This search finds the strain along [100] under uniaxial stress that brings the volume per atom of TiO2 (P4_2/mnm) to 10.65 Å³, with a tolerance of 0.01 Å³. All runs were done with CHGNet 0.3.0 in the chgnet package. For this question, the choice is limited to -2, -1, 0, +1 and +2 %, since those are the only settings at which runs are possible.

We start at +1 %. This gives 10.72 Å³.

The current value is too high, and stretching a crystal usually gives it more volume. This points to 0 % as the next setting. The run gives 10.69 Å³.

A linear estimate from the last two runs puts the target near -1.3 %. We run at -1 %, the closest available setting, and get 10.66 Å³.

This is acceptably close to the target of 10.65 Å³, so the search is complete.